### Share of Se replaced by S needed to reach a target band gap in CdSe (zinc blende)

For CdSe (zinc blende), the question is which share of Se replaced by S gives a band gap of 0.46 eV, within 0.03 eV. Calculations with PBEsol, run in GPAW, are used to answer it. Calculations are available only at the following settings: 0, 25, 50, 75 and 100 %.

At 50 %, the starting point, the result is 0.67 eV. That lies too high. To learn which way the value moves, a second run is made at 0 %. It gives 0.47 eV. The run at 0 % gives 0.47 eV, which meets the target. In total the search needed two runs.